Target: a distance to the site's neighbours of 3.1676 Å for ScAl2 (cubic Laves), within 0.0010 Å. To get there, the share of Sc replaced by Hf is changed and each run is calculated in the unnamed plane-wave code with r2SCAN. Runs can be done only at 0, 6.25, 12.5 and 25 %.

Beginning with 12.5 %, the value comes out at 3.1436 Å. Too low so far, and one run does not show which way to go. A second run at 0 % gives 3.1677 Å. Target reached, and the search ends after two runs.